The task is to find the pressure at which Co (fcc) has a mean nearest-neighbour distance of 2.3936 Å, within 0.0030 Å, using PBEsol in VASP 6.6.1. The choice is limited to 0, 5, 10 and 20 GPa, since runs are possible only there.

The first run, at 0 GPa, gives 2.4481 Å. So far the result is too high, and pressure usually brings the atoms closer together. The search therefore continues with 10 GPa, giving 2.4183 Å. The last two runs, joined by a straight line, point to about 18.3 GPa. At 20 GPa, the nearest available setting, the value is 2.3930 Å. The target is reached at 20 GPa, where the value is 2.3930 Å.

Below, each run appears in the order in which it was made.

| pressure (GPa) | mean nearest-neighbour distance (Å) |
|---|---|
| 0 | 2.4481 |
| 10 | 2.4183 |
| 20 | 2.3930 |